The following question is considered: at which biaxial strain in the (010) plane is a strain normal to the plane of 2.77 % obtained for Zn2As2O7 (C2/m), within 0.30 %? It is answered by calculations with PBE in VASP. The settings open to calculation are restricted to -2.4, -1.2, +1.2 and +2.4 %.

A value of 1.42 % results from the first run, at -1.2 %. Because the current result is too low and a crystal that is stretched in a plane usually gets thinner across it, the search proceeds to -2.4 %. The value found there is 2.93 %. The tolerance is thereby met, and no further runs are needed.